Finding the shear strain between [001] and [010] at which B6AsP5 (Cm) reaches a target band gap

We look for the shear strain between [001] and [010] at which B6AsP5 (Cm) has a band gap of 1.95 eV. A difference of 0.02 eV is allowed. The runs use G0W0@HSE06 in VASP. Before these calculations, all structures had been relaxed with r2SCAN. Only a fixed set of settings can be used. These are 0, +1.12, +2.25 and +3.38 %.

We start at +3.38 %. The result is 1.73 eV. The first setting lies at the end of the range. Its value is too low. So the search continues on the one side that is left, with +1.12 %. This gives 1.95 eV. This is close enough to 1.95 eV. The search ends after two runs.